Searching films that contain phosphorus for a chosen electron affinity

Among 12 films that contain phosphorus, we look for one with an electron affinity of 4.956 eV, to within 0.040 eV. Each candidate is calculated in turn with r2SCAN, using GPAW 26.7.0. The structures used here were not relaxed with the same method. They had been relaxed earlier with PBEsol. From earlier calculations we already know the band gap of every candidate. They are collected here.

\begin{tabular}{lrrr}
\hline
candidate & crystal structure & film & band gap (eV) \\
\hline
In2SbP(11-20) & R3m & 4.4 Å & 1.752 \\
Al3AsP2(11-20) & P3m1 & 9.8 Å & 1.198 \\
Al2GaAs2P(11-20) & P3m1 & 7.9 Å & 1.438 \\
GaInP2(11-20) & R3m & 8.0 Å & 1.593 \\
InP(110) & zinc blende & 10.4 Å & 1.312 \\
Ga3As2P(100) & Imm2 & 7.9 Å & 1.341 \\
GaIn4P5(100) & Imm2 & 4.1 Å & 2.014 \\
AlGa2AsP2(11-20) & P3m1 & 7.8 Å & 1.461 \\
SrCaPBr(110) & P4/mmm & 9.2 Å & 0.894 \\
Al2GaP3(010) & Imm2 & 5.8 Å & 0.794 \\
GaInAsP(11-20) & P3m1 & 8.1 Å & 1.730 \\
AlGa2P3(100) & I-4m2 & 3.9 Å & 2.336 \\
\hline
\end{tabular}

Among films that contain phosphorus, a larger band gap has mostly gone with a smaller electron affinity in earlier results. We use this to decide which candidate to try.

First we calculate Ga3As2P(100) and obtain 4.022 eV.

Since the value is too low, we pick a candidate with a smaller band gap. That is SrCaPBr(110), at 0.894 eV, which yields 2.501 eV.

Contrary to the rule of thumb, SrCaPBr(110) took us further from the target. The band gap alone does not decide the outcome, and we carry on. Since the value is too low, we pick a candidate with a smaller band gap. That is Al2GaP3(010), at 0.794 eV, which yields 4.973 eV.

That matches the target of 4.956 eV, so this crystal is the one sought.